The question is which share of Hf replaced by Zr gives HfSe3 (P2_1/m) a lattice parameter c of 9.474 Å, to within 0.001 Å. I answered it with r2SCAN+D3(BJ) calculations in the unnamed plane-wave code. Runs are only available at 0, 25, 50, 75 and 100 %.

A first run at 25 % gives 9.463 Å. Too low, but one run can't show which way to move. A second run at 0 %: 9.457 Å. The last two runs, joined by a straight line, put the target near 71 %. The closest available, 75 %, gives 9.474 Å. That is close enough, so the search stops after three runs.